For TaC (rock salt), the pressure is varied until the Young's modulus is within 2.00 GPa of 601.65 GPa. All runs use PBEsol in Quantum ESPRESSO. The data set contains runs at 0, 2.5, 5 and 7.5 GPa and at no other settings.

Run 1: 0 GPa, result 566.93 GPa. After the first run, at a boundary setting, the value fell short of the target. The search continues on the one remaining side with 5 GPa, which yields 590.49 GPa.

A straight line through the last two runs reaches the target at about 7.4 GPa. The nearest available setting is 7.5 GPa, which gives 601.94 GPa. This is within the tolerance, and the search ends.